At which biaxial strain in the (010) plane does the density of Ni3PtSi3Ge (Pm) come to 8.099 g/cm³, within 0.008 g/cm³? Calculations with PBE, run in VASP 6.6.1, are used to find out. Runs can be carried out at -1, 0, +1 and +2 %, and nowhere in between.

Starting at 0 %, the result is 8.161 g/cm³.

At this stage the result is too high. It is known that stretching a crystal usually lowers its density, so the search moved to +2 %, which gave 8.054 g/cm³.

A linear estimate from the last two runs puts the target at roughly +1.2 %. The closest setting available is +1 %, and it gives 8.097 g/cm³.

This meets the target within the tolerance, so the search is complete after three runs.